Here we search for the biaxial strain in the (001) plane at which the in-plane stress of BaMoO4 (I4_1/a) equals -1.55 GPa to within 0.30 GPa, using r2SCAN in VASP. We can only run the calculation at -3, -1.5, +1.5 and +3 %.

At +3 %, the first run gives 2.80 GPa. With the value too high at this point, the physics helps: more stretching needs more tensile stress. Following that, the next setting is -1.5 %, which gave -1.70 GPa. That falls within the tolerance, which finishes the search after two runs.